The density of states near the Fermi level of crystals that contain vanadium and a search for a target value

There are 13 crystals that contain vanadium to choose from, and the one wanted has a density of states near the Fermi level of 0.211 states/eV per atom, to within 0.030 states/eV per atom. Its density of states near the Fermi level is found by calculations with PBE in VASP 6.6.1, done for one candidate after another.

The mean nearest-neighbour distance of each candidate is already known from earlier calculations and is listed in the table below.

\begin{tabular}{lrr}
\hline
candidate & structure & mean nearest-neighbour distance (Å) \\
\hline
VW3Si5 & Imm2 & 2.626 \\
VWSi4 & Amm2 & 2.565 \\
Sc2V2SiGe & P4mm & 2.633 \\
NbVMoSi6 & P2 & 2.519 \\
Ta2VCN2 & Amm2 & 2.017 \\
ZrVC2 & P4/mmm & 2.209 \\
HfV2O6 & C222 & 1.800 \\
VMnAs2 & P-3m1 & 2.500 \\
ZrVSi2 & Pmc2\_1 & 2.508 \\
Ti2V2Si3Ge & Pm & 2.475 \\
Hf2VN3 & I4/mmm & 2.164 \\
V6NiSi & Pm-3 & 2.406 \\
V3Sb2 & R-3m & 2.664 \\
\hline
\end{tabular}

Previous results for crystals that contain vanadium indicate that the density of states near the Fermi level is mostly higher where the mean nearest-neighbour distance is larger. This relation guided the search.

Starting with Ti2V2Si3Ge, the density of states near the Fermi level comes out as 0.719 states/eV per atom. The value is too high. The next choice is therefore Hf2VN3, which has a smaller mean nearest-neighbour distance of 2.164 Å, and its result is 0.437 states/eV per atom. A linear estimate points to a mean nearest-neighbour distance of about 1.915 Å. Among the remaining crystals, Ta2VCN2 is closest (2.017 Å). For it, 0.212 states/eV per atom is found. Since this lies within the tolerance, this crystal is the one being searched for.